Which of 13 crystals that contain tantalum has a formation energy of -0.4420 eV/atom, within 0.0500 eV/atom? The formation energy is calculated with r2SCAN in VASP, one candidate at a time. Earlier calculations give the following values of mean nearest-neighbour distance for the candidates.

\begin{tabular}{lrr}
\hline
candidate & structure & mean nearest-neighbour distance (Å) \\
\hline
TaNbGe2 & R-3m & 2.62 \\
TaW2 & Fmmm & 2.74 \\
TaP & WC type & 2.53 \\
TaWMoP3 & Amm2 & 2.47 \\
ZrTa3Si4 & Pmmm & 2.62 \\
TaNbW2Si6Ge2 & Pc & 2.64 \\
HfTa4W2C7 & R3m & 2.22 \\
TaNb4VN6 & Amm2 & 2.17 \\
HfTiTa2Si4 & R3m & 2.57 \\
TaInO4 & Cmc2\_1 & 1.96 \\
Ta3CoPd2Ge3 & Amm2 & 2.48 \\
ZrTiTa2Si4 & Pm & 2.51 \\
HfTaGe & I4/mmm & 2.75 \\
\hline
\end{tabular}

For crystals that contain tantalum, earlier results suggest that mean nearest-neighbour distance and formation energy rise together: a larger mean nearest-neighbour distance usually means a higher formation energy. This is how the candidates are chosen.

The first candidate is TaNbGe2, with a formation energy of -0.0275 eV/atom.

Too high, so a smaller mean nearest-neighbour distance is wanted next. Ta3CoPd2Ge3, with 2.48 Å, gives -0.3185 eV/atom.

A straight line through the last two results puts the target at a mean nearest-neighbour distance of about 2.42 Å. Of the crystals left, TaWMoP3 comes nearest, at 2.47 Å, and gives -0.6993 eV/atom.

No crystal was found. Over three runs, the results narrowed the expected mean nearest-neighbour distance to the range from 2.47 Å to 2.48 Å, and the rule used for the search points to the same range. None of the remaining candidates has a mean nearest-neighbour distance there. Ta3CoPd2Ge3 came closest, with -0.3185 eV/atom.